Target: a volume per atom of 10.50 Å³ for TiSi3C4 (P3m1), within 0.02 Å³. Setting: strain along [11-20] under uniaxial stress. Method: LDA in VASP. Runs can be done only at -4.5, -3, -1.5 and 0 %, and at no other settings.

The search opens with a run at 0 %. The result is 10.80 Å³. The value so far is too high. Since stretching a crystal usually gives it more volume, the next run uses −3 %, which gives 10.60 Å³.

By a linear estimate from the last two points, the target sits at about −4.5 %. The run at −4.5 %, the closest available, gives 10.50 Å³. That falls within tolerance, which finishes the search in three runs.